In this exercise we ask at which biaxial strain in the (001) plane the density of CoNiPd2Ge4 (Pm) reaches 8.85 g/cm³, within 0.01 g/cm³. We answer it with PBEsol calculations in SIESTA 5.4.2. Keep in mind that results can be obtained for -1, 0, +1 and +2 % only, so those are the settings we can check.

We start at +2 %. The result is 8.71 g/cm³.

The current value is too low, and stretching a crystal usually lowers its density. Both together point to +1 % as the next setting. Running it gives 8.78 g/cm³.

From the last two results, a straight line suggests about 0.0 %. So we try 0 %, the nearest available setting. The result is 8.85 g/cm³.

The result falls within the tolerance, so the search is finished after three runs.